Searching among crystals with the wurtzite structure for a wanted band gap

Here we search 8 crystals with the wurtzite structure for one with a band gap of 2.7 eV, with a tolerance of 0.1 eV. Each step is an r2SCAN+D3(BJ) calculation in VASP 6.6.1 for a single candidate. The structures used here were relaxed beforehand with PBE, another method.

The table below gives the mean atomic mass of each candidate, which we know beforehand.

| candidate | mean atomic mass (u) |
|---|---|
| SiC | 20.0 |
| InP | 72.9 |
| AlAs | 51.0 |
| InAs | 94.9 |
| InN | 64.4 |
| MgTe | 76.0 |
| GaN | 41.9 |
| InSb | 118.3 |

Among crystals with the wurtzite structure, earlier results show that the band gap is mostly smaller when the mean atomic mass is higher. This guides our choice of candidate.

Our first calculation is for InP, with a result of 0.9 eV. The result is below the target. Following the rule of thumb, we move to a lower mean atomic mass and choose SiC (20.0 u), which gives 2.7 eV. We are now close enough to the target of 2.7 eV, and this crystal is the one we wanted.